**Which share of Co replaced by Pt gives FeCo2Ni (R3m) the volume per atom we want?**

For FeCo2Ni (R3m), which share of Co replaced by Pt gives a volume per atom of 12.022 Å³, within 0.070 Å³? I find out by running EAM calculations in LAMMPS 22 Jul 2025. For this exercise, runs are possible at 0, 25, 50 and 75 % only.

The first calculation is at 25 %. It gives 11.602 Å³. Since the result is too low and one run shows no direction, I add a run at 75 %. It gives 12.544 Å³.

By a straight line through the two most recent points, the target lies at about 47 %. At 50 %, the closest setting I can use, I get 11.993 Å³. That is close enough to 12.022 Å³, and the search ends.